We search 14 crystals of three elements for a mean nearest-neighbour distance of 2.40 Å, allowing 0.04 Å. One candidate at a time is calculated with SevenNet-0 in SevenNet 0.13.0.

Each candidate comes with its mean atomic mass, which is already known:

| candidate | structure | mean atomic mass (u) |
|---|---|---|
| Ba4BiSb | I4mm | 146.7 |
| AuPtSn8 | C222 | 134.2 |
| CoNiCu2 | I-4m2 | 61.2 |
| Eu2ZnSe3 | I4/mmm | 101.0 |
| Co3Ni3Pd | R3m | 65.6 |
| Lu2Ti2O7 | Fd-3m | 50.7 |
| Hf3SnO8 | P3m1 | 65.2 |
| LaRh3B2 | P6/mmm | 78.2 |
| LaFe4Sb12 | Im-3 | 107.3 |
| Hf3NbO8 | Pmm2 | 63.0 |
| BaCaO4 | Cmmm | 40.2 |
| Ti2MoN3 | P-3m1 | 39.0 |
| MgCdSe2 | P-4m2 | 73.7 |
| SiGeO4 | C2/m | 27.5 |

Earlier results for crystals of three elements show that those with a higher mean atomic mass mostly have a larger mean nearest-neighbour distance. This guides the choice of the next candidate.

1. Starting with Lu2Ti2O7, the mean nearest-neighbour distance comes out as 2.02 Å.
2. Below the target: the next choice is LaRh3B2, with a higher mean atomic mass of 78.2 u, giving 2.39 Å.

This crystal is the one sought, and the search ends.